Searching crystals of four elements for a chosen longitudinal speed of sound

To find which of 12 crystals of four elements reaches a longitudinal speed of sound of 7.1 km/s, to within 0.2 km/s, the candidates go through PET-OMat-S calculations in UPET one at a time.

What is known in advance is the mean atomic mass of each candidate, given in the following table.

```
candidate,mean atomic mass (u)
ZrNb2CN2 (P3m1),53
TaNbCrC3 (Imm2),60
HfTaRu4Si4 (P4/mmm),88
Sr2Au3PdGe4 (I2_12_12_1),116
NbCoRhRu (Pmmm),89
Ta2Mo8Si3Ge3 (C2),89
Cd2HgSe2S (Imm2),103
CsLu2AsC (P4mm),114
ZrSi3Ge2N8 (R-3m),31
VWSi2Ge2 (Amm2),73
CdGeSbN (P3m1),80
Li2AlGaTe4 (I-4),78
```

Earlier results for crystals of four elements show that those with a higher mean atomic mass mostly have a lower longitudinal speed of sound. This guides the choice of the next candidate.

The first candidate is Li2AlGaTe4, with a longitudinal speed of sound of 3.3 km/s. Since the result is too low, the search turns to ZrSi3Ge2N8, whose mean atomic mass is lower at 31 u. Its result is 9.1 km/s. A straight line through the last two results puts the target at a mean atomic mass of about 47 u. Of the crystals left, ZrNb2CN2 comes nearest, at 53 u, and gives 7.6 km/s. A linear estimate from the last two results points to a mean atomic mass near 60 u. The closest remaining candidate is TaNbCrC3, with 60 u, and its result is 7.0 km/s. This crystal meets the target, and the search stops here.